**Finding a target formation energy among crystals of space group P31m**

Among 9 crystals of space group P31m, one with a formation energy of −0.594 eV/atom (tolerance 0.010 eV/atom) is wanted. Candidates are calculated singly with HSE06 in the unnamed code.

Known values of volume per atom from earlier calculations are collected here for all candidates.

\begin{tabular}{lr}
\hline
candidate & volume per atom (Å³) \\
\hline
Hf5NbC3 & 16.088 \\
Ti5NbC3 & 13.156 \\
Li2Al3AgTe6 & 26.554 \\
LiAl3Ag2Te6 & 26.756 \\
Al2GaAg3S6 & 18.593 \\
NbV5C3 & 11.103 \\
Ta5NbC3 & 13.758 \\
AlGa2Ag3S6 & 18.791 \\
Ga6As5N & 20.485 \\
\hline
\end{tabular}

For crystals of space group P31m, earlier results link a larger volume per atom to a higher formation energy in most cases. This trend guides which candidate is tried next.

We start with Al2GaAg3S6. Its formation energy comes out as −0.715 eV/atom. That is too low, so a crystal with a larger volume per atom comes next: LiAl3Ag2Te6, with a volume per atom of 26.756 Å³. It gives −0.478 eV/atom. The result is above the target. We move to a smaller volume per atom and try Ga6As5N (20.485 Å³), which gives −0.379 eV/atom. Ga6As5N goes against the rule of thumb: its result is further from the target, so other factors besides the volume per atom matter. Since the value is too high, we choose AlGa2Ag3S6, whose volume per atom is smaller at 18.791 Å³. The result is −0.597 eV/atom. This crystal meets the target of −0.594 eV/atom within tolerance, so the search stops.